A search over the strain along [010] under uniaxial stress for a target volume per atom of MgGeO3 (Cmcm)

Calculations with PET-OMat-S in UPET are used to find a strain along [010] under uniaxial stress for MgGeO3 (Cmcm). At that setting, the volume per atom should equal 9.547 Å³ within 0.008 Å³. Only the settings 0, +0.75, +1.5 and +2.25 % can be computed. Values between them are not available.

The first setting is 0 %. It gives 9.497 Å³. So far the result is too low. It is known that stretching a crystal usually gives it more volume. The search therefore moves to +0.75 %. The value there is 9.548 Å³. The result is close enough to 9.547 Å³. The search is complete after two runs. An interpolation between the runs places the exact value of 9.547 Å³ at about +0.735 %.